Runs in VASP 6.6.1 with PBE+D3(BJ) are used to find the biaxial strain in the (001) plane at which the volume per atom of TiMoTe4 (P2_1/m) comes to 25.47 Å³, to within 0.08 Å³. Runs are possible only at -3, -1.5, 0, +1.5 and +3 %.

A first run is made at 0 %. It gives 25.08 Å³. +1.5 % is tried next because the value so far is too low and stretching a crystal usually gives it more volume. The result is 25.50 Å³. Target met. +1.5 % gives 25.50 Å³, after two runs in all.